Pressure as a means to set the band gap of MgPbS2 (P3m1)

The question is at which pressure the band gap of MgPbS2 (P3m1) reaches 0.95 eV, within 0.02 eV. Calculations with PBEsol in GPAW answer it. The available runs are limited to 0, 2, 4 and 8 GPa.

Starting at 0 GPa, the value is 1.06 eV. Too high a result at the end of the range leaves only one direction open. The first run gave such a result. The next run therefore uses 2 GPa. It yields 0.95 eV. This lies close enough to the target of 0.95 eV. The search stops after two runs.